### Finding the strain along [010] under uniaxial stress at which MgHfSi2O7 (C2) reaches a target transverse strain

Calculations with PBE in VASP 6.6.1 were used to determine the strain along [010] under uniaxial stress at which MgHfSi2O7 (C2) attains a transverse strain of −0.88 %, within 0.09 %. Only the settings -3, -1.5, +1.5 and +3 % are accessible in the present set of runs.

A first calculation at −3 % results in 0.89 %. At this stage the result was too high. It is known that a crystal that is stretched in one direction usually shrinks across it, so +1.5 % was chosen next, giving −0.46 %. Linear estimation from the last two results places the target near +2.9 %, so we ran +3 %, which yields −0.94 %. This lies within the tolerance, and the search for −0.88 % ended after three runs.

The runs described above are listed below in the order in which they were performed.

| strain (%) | transverse strain (%) |
|---|---|
| −3 | 0.89 |
| 1.5 | −0.46 |
| 3 | −0.94 |